# GeTe (single layer): adjusting biaxial strain in its plane to obtain a required ionisation energy

This brief records a search for the biaxial strain in its plane that brings the ionisation energy of GeTe (single layer) to 3.90 eV, to within 0.01 eV, using PBEsol as implemented in GPAW. The runs were restricted to -1, -0.5, 0, +0.5 and +1 %, and no other settings can be evaluated.

The first run, at 0 %, gives 4.06 eV. This is too high. As a single run does not show which direction to take, a second run is made at +1 %. It gives 4.20 eV.

On a linear estimate from the last two runs, about -1.14 % is required. The run at -1 %, closest to this, gives 3.91 eV. This lies within the tolerance, and the search ends here.

Table of all runs, listed in the order of execution:

| strain (%) | ionisation energy (eV) |
|---|---|
| 0 | 4.06 |
| 1 | 4.20 |
| -1 | 3.91 |